**Tuning the band gap of Si2SnCO8 (C2) by pressure**

Target: band gap of 2.97 eV for Si2SnCO8 (C2), within 0.01 eV. Setting to vary: pressure. Calculations with PBE in VASP 6.6.1. Settings are limited to 0, 2, 4 and 6 GPa. Other values cannot be run.

Run 1, at 0 GPa, gives 2.93 eV.
The first run used the setting at one end of the range. Its value was too low. Only settings on one side are left, so 4 GPa is next. It gives 2.97 eV.
Close enough to 2.97 eV. Search done after two runs.